At what share of Ag replaced by Ni does the volume per atom of In2Ag (I4/mcm) come to 20.2 Å³, within 0.2 Å³? I answered this with r2SCAN calculations in the unnamed code. It should be said that runs could only be carried out at 0, 25, 50, 75 and 100 %, and no intermediate settings were considered.

I started at 0 %, which gives 22.4 Å³. The first run used the setting at one end of the available range, and the value it gave was too high. This meant that only the settings on one side of it were left to try, so the next run used 25 %, which gave 21.4 Å³.

A linear estimate from the last two runs puts the target at roughly 55 %, so the next run was at 50 %, the closest setting available. It gives 20.3 Å³. This is within the tolerance, so the search ended here.